The task is to find which of 9 crystals that contain gallium has a formation energy of -0.0721 eV/atom, to within 0.0100 eV/atom. We work through the candidates one by one. The calculations use PBE+D3(BJ) in CP2K.

Below is the volume per atom of each candidate. These numbers are from earlier calculations.

| candidate | structure | volume per atom (Å³) |
|---|---|---|
| GaIn2Sb3 | P3m1 | 33.4 |
| AlGa2As3 | P3m1 | 23.1 |
| GaIn4Sb3As2 | Cm | 31.4 |
| GaAlN2 | R3m | 11.0 |
| GaIn2Sb2As | P3m1 | 31.2 |
| Ga2InB2P5 | I-4m2 | 17.3 |
| GaSb | rock salt | 23.6 |
| GaAgTe2 | Aem2 | 30.8 |
| Ga2In3As3P2 | Imm2 | 25.2 |

I used a trend from earlier results for crystals that contain gallium. In these, a larger volume per atom mostly comes with a higher formation energy.

1. The first candidate is GaAgTe2. Its formation energy comes out as -0.1635 eV/atom.
2. This is too low. So we pick a crystal with a larger volume per atom: GaIn2Sb3, with 33.4 Å³. It gives -0.0686 eV/atom.

GaIn2Sb3 meets the target of -0.0721 eV/atom with -0.0686 eV/atom. This took two runs.